### Target volume per atom of V2Mn2O7 (C2/m) and the corresponding strain along [100] under uniaxial stress

The question is at which strain along [100] under uniaxial stress the volume per atom of V2Mn2O7 (C2/m) comes to 12.485 Å³, within 0.010 Å³. It was answered by calculations with r2SCAN using VASP. Calculations can be performed only at the following settings: -1.5, 0, +1.5 and +3 %.

Initially, a value of 12.551 Å³ was obtained at +3 %. The result up to this point was too high. This, together with the fact that stretching a crystal usually gives it more volume, led to 0 % being calculated next, and 12.415 Å³ was obtained. By a linear estimate, the target is reached at about +1.5 %. The run at the nearest setting, +1.5 %, yielded 12.482 Å³. The target of 12.485 Å³ was thus met within the tolerance, and no further runs were made.